We searched among 13 crystals of space group P-6m2 for one with a mean nearest-neighbour distance of 2.6528 Å, within 0.0300 Å, calculating the mean nearest-neighbour distance with MACE-MPA-0 in MACE for one candidate at a time.

The mean atomic mass of each candidate is already known and is listed in the following table.

<table>
<tr><th>candidate</th><th>mean atomic mass (u)</th></tr>
<tr><td>La4P2S3</td><td>79</td></tr>
<tr><td>YNbSN2</td><td>48</td></tr>
<tr><td>Co6NiAg</td><td>65</td></tr>
<tr><td>Cu3Au</td><td>97</td></tr>
<tr><td>HfTiNi6</td><td>72</td></tr>
<tr><td>Sc2AgAuO4</td><td>57</td></tr>
<tr><td>ZnCuO2</td><td>40</td></tr>
<tr><td>NiAuSn2</td><td>123</td></tr>
<tr><td>Rb3BrCl2</td><td>68</td></tr>
<tr><td>AlRu7</td><td>92</td></tr>
<tr><td>LiScO2</td><td>21</td></tr>
<tr><td>Nb4AlCdC2</td><td>67</td></tr>
<tr><td>Ni7Sn4</td><td>81</td></tr>
</table>

Since earlier results for crystals of space group P-6m2 show that a larger mean nearest-neighbour distance is mostly found where the mean atomic mass is higher, the search was directed accordingly. The initial calculation, for Nb4AlCdC2, gives 2.3885 Å. This is below the target, so we turned to a crystal with a higher mean atomic mass, namely Ni7Sn4 (81 u), which gives 2.5163 Å. A straight line through the last two results puts the target at a mean atomic mass of about 96 u. Of those left, Cu3Au comes nearest (97 u), and it gives 2.5945 Å. As the value lies below the target, the search continued with NiAuSn2, which has a higher mean atomic mass of 123 u and gives 2.6459 Å. The crystal thus meets the target of 2.6528 Å within the tolerance and is the one the search was aimed at.